### Search among crystals that contain aluminium for a crystal with a set maximum zone-centre phonon frequency without LO shift

It is to be found which of 9 crystals that contain aluminium reaches a maximum zone-centre phonon frequency without LO shift of 264.54 cm⁻¹ to within 30.00 cm⁻¹. For this, MACE-MPA-0+D3(BJ) calculations in MACE 0.3.16 are run on one candidate at a time.

The following table lists the mean nearest-neighbour distance of the candidates, taken from earlier calculations.

```
candidate           mean nearest-neighbour distance (Å)
AlB7As8 (Fmm2)                                   1.9570
AlGaB2N4 (P-6m2)                                 1.6614
LuScAl2O6 (R3)                                   1.9254
AlAgTe2 (P3m1)                                   2.7368
Al2SnO5 (Pnma)                                   1.8131
AlCd2AgTe4 (I-42m)                               2.7005
LaLuAl2O6 (R32)                                  1.9776
Y2Sc3AlN6 (Cm)                                   2.1906
AlGa4P5 (I-4m2)                                  2.3565
```

The selection is guided by a trend seen in earlier results for crystals that contain aluminium: where the mean nearest-neighbour distance is larger, the maximum zone-centre phonon frequency without LO shift is mostly lower.

A first calculation was made for AlB7As8, giving 738.93 cm⁻¹. The last result lies above the target, which points to a crystal with a larger mean nearest-neighbour distance. AlCd2AgTe4, at 2.7005 Å, produces 287.42 cm⁻¹. This is the crystal that was looked for, and no further candidates are examined. In total, two runs were required.